## A target maximum atomic spin moment among crystals of space group P3m1

Among 11 crystals of space group P3m1, we seek one with a maximum atomic spin moment of 1.93 μB, allowing a deviation of 0.08 μB. Each candidate is calculated separately with PBEsol, using VASP. Earlier calculations give the volume per atom of each candidate, and these values are listed in the following table.

| candidate | volume per atom (Å³) |
|---|---|
| CoCu2Pt3 | 13.32 |
| InCoAgPd3 | 15.20 |
| TiCo6Si3Ge3 | 11.93 |
| ZnCdCuO3 | 12.92 |
| MnSnAsN | 17.75 |
| Fe6Si3Ge2Sn | 13.55 |
| CoNiMo2 | 13.03 |
| CoNi4Cu2Pt | 11.47 |
| MnWAsP | 14.07 |
| Al2CoCu | 13.01 |
| MnCrBiP | 16.64 |

In earlier results for crystals of space group P3m1, a larger maximum atomic spin moment mostly appears together with a larger volume per atom, and the search used this relation to decide which candidates to calculate. For ZnCdCuO3, the first crystal tried, the result is 0.39 μB. The value falls short, so MnCrBiP is calculated next, as its volume per atom of 16.64 Å³ is larger. This gives 2.45 μB. The last two results, joined by a straight line, point to a volume per atom of about 15.70 Å³. Since InCoAgPd3 comes nearest among those left, with 15.20 Å³, it is calculated next and gives 1.94 μB. That result matches the target of 1.93 μB, so this crystal is the one that was sought.